Which of 14 crystals that contain yttrium has an effective hole mass of 0.762 mₑ, within 0.080 mₑ? We answer this one candidate at a time. Each calculation uses LDA in VASP. The geometry of each crystal was first relaxed with PBEsol.

The band gap of every candidate is known from earlier calculations. It is shown below.

\begin{tabular}{lr}
\hline
candidate & band gap (eV) \\
\hline
YScGa2O6 (P2\_1/c) & 2.2 \\
LuYSi2O7 (C2) & 4.7 \\
La3YSc4O12 (Im-3m) & 2.6 \\
YScAl2O6 (P-3m1) & 3.9 \\
LaYBe2O5 (Cc) & 4.4 \\
Y4S3O3 (Pnc2) & 2.4 \\
YSc2In2N5 (P1) & 1.3 \\
YScAg2H8 (I-4) & 0.8 \\
Y2GeS4 (I-4m2) & 1.0 \\
YOF (R-3m) & 4.9 \\
Ba3Y2O5F2 (I4/mmm) & 3.5 \\
YTaO4 (P-4m2) & 2.3 \\
YScSi2O7 (C2) & 4.7 \\
LaYAl2O6 (I-42m) & 3.6 \\
\hline
\end{tabular}

The choice rests on earlier results for crystals that contain yttrium. There, a larger band gap mostly comes with a larger effective hole mass.

YScAl2O6 is calculated first. Its effective hole mass is 1.138 mₑ. This is too high. So a crystal with a smaller band gap comes next. That is Ba3Y2O5F2, with a band gap of 3.5 eV. It gives 1.081 mₑ. A linear estimate asks for a band gap of about 1.3 eV. Of the remaining crystals, YSc2In2N5 is nearest, with 1.3 eV. This gives 0.817 mₑ. This crystal is the one we were looking for. The search ends.